The question is at which strain along [110] under uniaxial stress the band gap of CdS (zinc blende) comes to 2.07 eV to within 0.01 eV. It is answered by calculations with HSE06 in VASP 6.6.1. Only the settings 0, +1, +2 and +3 % are available for the calculations.

The first run is made at 0 % and gives 2.13 eV. The first run used an end setting of the range and its result was too high, so only settings on one side remain. The next is +2 %, which gives 2.07 eV. This meets the target of 2.07 eV within the tolerance, and the search stops here.